# A search among crystals with the Heusler structure for a given elastic constant C12

The task is to identify, among 12 crystals with the Heusler structure, one with an elastic constant C12 of 175 GPa within 6 GPa. Calculations with r2SCAN in GPAW 26.7.0 are carried out for one candidate at a time.

Earlier calculations provide the volume per atom for every candidate, as set out in the following table.

```
candidate,volume per atom (Å³)
Cs2BrCl,38.076
LiCrRu2,12.198
LiGa2Ni,12.498
Li2AgSn,17.140
LiIn2Rh,16.954
CsNa2P,27.167
Ca2LiTl,28.404
LiRu2W,13.603
Ca2LiGa,26.287
LiAg2Sn,18.192
LiGa2Rh,13.613
Ca2LiIn,28.712
```

For crystals with the Heusler structure, a larger volume per atom has mostly been accompanied by a lower elastic constant C12 in earlier results. This relation is used to direct the search.

The first candidate is LiGa2Rh, whose elastic constant C12 comes out as 114 GPa.

Because the result is too low, a candidate with a smaller volume per atom followed, namely LiCrRu2 with 12.198 Å³. The calculated value is 173 GPa.

This crystal is therefore the one sought, and the search is concluded after two runs.